# Finding the biaxial strain in the (001) plane that gives Si2GeSnO8 (Cmm2) its desired mean nearest-neighbour distance

The aim here is to find the biaxial strain in the (001) plane at which Si2GeSnO8 (Cmm2) attains a mean nearest-neighbour distance of 1.827 Å, to within 0.001 Å. The answer comes from calculations with PBE, run in CP2K 2026.2. Within this study, a crystal can be computed at -3, -2, -1 and 0 % only.

Starting at 0 % gives a value of 1.831 Å. It is well established that stretching a crystal usually moves its atoms apart. As the current result was too high, the setting -1 % was the sensible next choice, and it returned 1.830 Å.

The step helped but fell short, so the setting is pushed on to -2 %, giving 1.827 Å. The value is acceptably close to 1.827 Å, and no further runs are required.